Goal: one of 13 films with (110) faces with an ionisation energy of 7.1 eV, within 0.1 eV. Candidates are calculated singly with HSE06@PBE in GPAW. The geometries come from a prior relaxation carried out with r2SCAN.

From earlier calculations I already have the band gap for every candidate:

| candidate | crystal structure | film | band gap (eV) |
|---|---|---|---|
| Cd2TeSe(110) | Pmn2_1 | 8.0 Å | 1.7 |
| Rb2ICl(110) | P4/mmm | 11.7 Å | 4.4 |
| Cs2SnCl6(110) | Fm-3m | 14.6 Å | 4.0 |
| SnC(110) | zinc blende | 7.2 Å, H-capped | 2.9 |
| InAgS2(110) | I-42d | 4.2 Å | 3.1 |
| Si3Ge(110) | Pmma | 6.9 Å, H-capped | 2.5 |
| SrCl2(110) | fluorite | 22.0 Å | 5.9 |
| AlSb(110) | – | 9 Å, Sb at the surface | 1.4 |
| ZnO(110) | zinc blende | 9.7 Å | 2.8 |
| Ba2YNbO6(110) | Fm-3m | 12.0 Å | 3.9 |
| SiO2(110) | rutile | 14.8 Å | 6.0 |
| NaSbO2(110) | C2/c | 9.2 Å | 2.8 |
| BeS(110) | zinc blende | 20.7 Å | 3.8 |

For films with (110) faces, earlier results link a larger band gap to a higher ionisation energy in most cases. I pick candidates with this in mind.

I start with NaSbO2(110), which gives 4.7 eV. Since this falls short, the next candidate should have a larger band gap. I choose SiO2(110), at 6.0 eV, and get 9.3 eV. Drawing a straight line through the last two points, I expect the target near a band gap of 4.5 eV. I take Rb2ICl(110), at 4.4 eV the nearest one left, and get 5.9 eV. Below the target. A crystal with a larger band gap comes next, SrCl2(110) with 5.9 eV, giving 7.1 eV. This is the crystal I was looking for, so the search ends here.